Question: at which pressure does the static permittivity of WSe2 (P6_3/mmc) come to 14.1, within 0.1? I answer it with PBE+D3(BJ) calculations in VASP. My choice is limited to 0, 1.5, 3 and 6 GPa.

Starting point 0 GPa. Result: 13.3. Since the first run sat at an extreme setting and gave too low a value, only one direction is left to search. The next run used 1.5 GPa. It gave 13.7. A straight line through the last two runs reaches the target at about 3.0 GPa. The nearest setting available is 3 GPa, which gives 14.1. This is close enough to 14.1. The search ends after three runs.